The task: find the strain along [001] under uniaxial stress that gives IrO2 (rutile) a density of 11.702 g/cm³, within 0.006 g/cm³. We calculate with PBEsol in VASP 6.6.1. Only a fixed set of settings is available: -4.5, -3, -1.5 and 0 %.

The first run, at -1.5 %, gives 11.745 g/cm³. Our current result is too high. Because stretching a crystal usually lowers its density, we choose 0 % next. That run gives 11.699 g/cm³.

This meets the target of 11.702 g/cm³. The search ends. Between the runs, exactly 11.702 g/cm³ lies at about -0.10 %.